Searching crystals that contain aluminium for the desired estimated Vickers hardness

The aim here is to find which of 9 crystals that contain aluminium has an estimated Vickers hardness of 5.30 GPa within 0.50 GPa, calculating the estimated Vickers hardness with PBEsol in VASP for one candidate at a time. Previous calculations supply the formation energy for all candidates, listed in the table that follows.

<table>
<tr><th>candidate</th><th>structure</th><th>formation energy (eV/atom)</th></tr>
<tr><td>AlIn2N3</td><td>P3m1</td><td>-0.42</td></tr>
<tr><td>Al4Ga2Sb3P3</td><td>Pm</td><td>-0.23</td></tr>
<tr><td>Al3BAsP3</td><td>Pmm2</td><td>-0.30</td></tr>
<tr><td>Al3InP4</td><td>I-42m</td><td>-0.48</td></tr>
<tr><td>Al2GaN3</td><td>I-4m2</td><td>-1.20</td></tr>
<tr><td>Al5GaN6</td><td>Pm</td><td>-1.35</td></tr>
<tr><td>AlIn2Sb2As</td><td>I-4m2</td><td>-0.11</td></tr>
<tr><td>AlGa2SbAs2</td><td>Pmn2_1</td><td>-0.26</td></tr>
<tr><td>Al3P2N</td><td>Imm2</td><td>-0.73</td></tr>
</table>

The choice of candidates was guided by a trend seen earlier for crystals that contain aluminium: where the formation energy is higher, the estimated Vickers hardness is mostly lower.

The search begins with Al3InP4, which gives an estimated Vickers hardness of 6.34 GPa. Being too high, the result leads to AlIn2N3, a candidate with a higher formation energy of -0.42 eV/atom. Its calculation gives 9.68 GPa. The value for AlIn2N3 runs counter to the rule of thumb and moves away from the target, so the formation energy alone does not settle the matter, and the search continues. To bring the value down, the search moves to a higher formation energy and takes AlIn2Sb2As (-0.11 eV/atom), which gives 3.75 GPa. Drawing a straight line through the last two points gives a formation energy of roughly -0.19 eV/atom for the target, and the nearest remaining candidate, Al4Ga2Sb3P3 (-0.23 eV/atom), yields 5.50 GPa. This is the crystal that was sought, and the search ends here.